The aim is to find, among 11 films that contain tungsten, a crystal whose surface energy is 3.2 J/m² to within 0.1 J/m². Candidates were calculated one after another using PBE in SIESTA.

Earlier calculations provide the mean nearest-neighbour distance for every candidate, as given in the following table.

```
candidate   crystal structure    film  mean nearest-neighbour distance (Å)
IrWO4(100)            P-42_1m   6.9 Å                                 1.91
TaW2(001)                Fmmm  13.5 Å                                 2.74
WMo(010)                 Cmmm   9.0 Å                                 2.68
NbWMo(010)               Fmm2   6.8 Å                                 2.74
W2Mo(001)              I4/mmm  14.2 Å                                 2.70
WP(110)                I4_1md   4.5 Å                                 2.44
NbWO4(100)               Cmmm  10.6 Å                                 1.97
Ni4W(001)                I4/m   5.3 Å                                 2.47
W3Mo2(100)               C2/m   3.5 Å                                 2.49
Rh3W(0001)           P6_3/mmc  10.8 Å                                 2.62
BaWO4(110)           I4_1/amd   8.5 Å                                 1.95
```

The selection is guided by earlier results for films that contain tungsten: in these, a larger mean nearest-neighbour distance mostly goes with a higher surface energy.

1. Starting with BaWO4(110), the result is 0.5 J/m².
2. The next candidate is TaW2(001), selected for its larger mean nearest-neighbour distance of 2.74 Å, since the previous value was too low. Its result is 3.4 J/m².
3. Linear estimate from the last two points: target at a mean nearest-neighbour distance of about 2.69 Å. Closest remaining candidate: WMo(010), at 2.68 Å. Result: 3.2 J/m².

The result falls within the tolerance, so this crystal is the one that was looked for, and the search ends after three runs.